Task: determine the biaxial strain in the (11-20) plane for which the minimum direct gap of ZnSnO3 (R3c) equals 1.871 eV to within 0.010 eV, using r2SCAN calculations in VASP. We may carry out runs at -0.75, 0, +0.75 and +1.5 % and at no intermediate or additional settings.

Starting at 0 %, the calculation gives 1.965 eV. Too high, but the direction cannot be judged from one point. A second run at +0.75 % gives 1.875 eV. That lies within the tolerance, and the search is complete after two runs.